Using the unnamed code with r2SCAN+rVV10, the formation energy is calculated for candidates from 13 crystals of four elements, one at a time, until one reaches -0.43 eV/atom within 0.10 eV/atom. The table below lists the known mean atomic mass of each candidate.

| candidate | mean atomic mass (u) |
|---|---|
| Sr2ZrGeO6 (Amm2) | 43.5 |
| MnFeC2O6 (R-3) | 23.1 |
| TiTaMo2Te8 (Pmm2) | 120.1 |
| Ge2Bi2Te4Se (Cm) | 128.1 |
| Al4Si4TeS3 (Pm) | 37.0 |
| Si3GeSn4O16 (Imm2) | 37.0 |
| NbMoSe3S (Pmm2) | 76.3 |
| Sr2NbBiO6 (Pmm2) | 57.3 |
| Sr2NbBiO6 (Amm2) | 57.3 |
| Hf3SnSe2S6 (C2/m) | 83.7 |
| GaGeBi3Se7 (P3m1) | 110.2 |
| Sc5SbTe7Se2 (P3m1) | 93.2 |
| Sr3MgNb2O9 (P-3m1) | 41.1 |

For crystals of four elements, previous results indicate that the formation energy is mostly higher where the mean atomic mass is higher, and the search makes use of this.

The first candidate is Sr2NbBiO6 (Pmm2), whose formation energy comes out at -2.60 eV/atom.

Since the result is below the target, Ge2Bi2Te4Se is chosen next for its higher mean atomic mass of 128.1 u. Its result is -0.13 eV/atom.

Drawing a straight line through the two latest results gives a mean atomic mass of about 119.5 u. TiTaMo2Te8, with 120.1 u, is the nearest of those remaining and gives -0.40 eV/atom.

The result is within tolerance of the target, which identifies this as the crystal sought.